For Al2Mo (I4_1/amd), the question is at which pressure the lattice parameter a reaches 3.8798 Å, within 0.0030 Å. Calculations with PBE in VASP 6.6.1 answer it one run at a time. Only the following settings can be computed: 0, 2, 4 and 6 GPa.

The first run, at 0 GPa, gives 3.8994 Å. The value so far is too high. Since pressure usually shortens the lattice parameters, the next setting to try is 2 GPa, on the side this points to. It gives 3.8813 Å. The value now falls within the accepted range around the target, so the search is complete after two runs.